Among sheets that contain oxygen, a crystal with the right ionisation energy

Among 12 sheets that contain oxygen, the search looks for one whose ionisation energy comes to 7.25 eV, give or take 0.20 eV, calculating candidates one by one with PBE+D3(BJ) in VASP.

What earlier calculations tell us about the mean nearest-neighbour distance of the candidates is summarised in this table.

| candidate | form | mean nearest-neighbour distance (Å) |
|---|---|---|
| SnO2 | single layer | 2.1192 |
| NiO2 | single layer | 1.8811 |
| SrBi2O4 | single layer | 2.1485 |
| PtO2 | turned 180°, O over a deeper O | 2.0458 |
| Hg3B2O6 | single layer | 1.5543 |
| SnO | 5 layers | 2.2444 |
| Ge2CO2 | single layer | 1.8474 |
| Tl2O | 4 layers | 2.5559 |
| LaBiS2O | single layer | 2.5114 |
| Mn2CrO6 | 2 layers | 1.9134 |
| MnC2O6 | single layer | 1.3605 |
| WMoO4 | single layer | 2.0377 |

Earlier results for sheets that contain oxygen offer a useful guide: among them, a larger mean nearest-neighbour distance mostly goes with a lower ionisation energy. That pattern shapes the choice of which candidate to try.

The first candidate is PtO2, and its ionisation energy comes out at 6.99 eV. Since the value is below the target, the search moves to a crystal with a smaller mean nearest-neighbour distance, namely WMoO4 (2.0377 Å), which gives 6.57 eV. With WMoO4, the value went the wrong way, which shows that the mean nearest-neighbour distance is not the only thing that matters. Even so, the search carries on. Being too low, the result points towards a smaller mean nearest-neighbour distance, so NiO2 is tried next. Its mean nearest-neighbour distance is 1.8811 Å, and it yields 8.18 eV. A linear estimate places the target at a mean nearest-neighbour distance of around 1.9716 Å, so the next candidate is Mn2CrO6, whose mean nearest-neighbour distance is 1.9134 Å. It gives 7.24 eV. That is within the tolerance, so this crystal is the one the search was looking for, found after four runs.